We seek the biaxial strain in the (0001) plane at which TaSe2 (CdI2 type) has a mean nearest-neighbour distance of 2.5952 Å (tolerance 0.0010 Å). The mean nearest-neighbour distance is calculated with rev-vdW-DF2, using VASP 6.6.1. Only -2, -1, 0, +1 and +2 % may be used as settings for the runs.

Run 1 at 0 %: 2.6056 Å.

The current result is too high. Given that stretching a crystal usually moves its atoms apart, -2 % is the sensible next choice, and it yields 2.5952 Å.

The result agrees with the target of 2.5952 Å within the tolerance, so no further runs are needed.